For KNiF3 (cubic perovskite), we search for the pressure that gives a width of the top valence band of 2.03 eV, within 0.02 eV. Each run uses PBEsol in the unnamed code. Only -2, -1, 0, 0.3, 0.7, 1.5, 3, 5 and 7.5 GPa are available as settings for the runs.

We start at 0 GPa and get 2.06 eV. The value is too high. With only one run we cannot tell the direction, so a second run at 3 GPa follows and gives 2.19 eV. Fitting a straight line to the last two runs puts the target near -0.69 GPa. We take -1 GPa, the closest setting, which yields 2.02 eV. That is within the tolerance, so no further runs are needed.